The question is what biaxial strain in the (001) plane brings the band gap of HfGeO4 (Cmmm) to 3.44 eV, give or take 0.01 eV. It is settled by HSE06@PBE calculations in GPAW 26.7.0. Relaxation of the structures was done first, with LDA. No setting other than -3, -1.5, 0, +1.5 and +3 % can be run.

The first run, at 0 %, gives 3.56 eV. That is too high, and one run does not show which way to go. A second run at +3 % gives 3.44 eV. That meets the target of 3.44 eV within the tolerance, so no further runs are needed.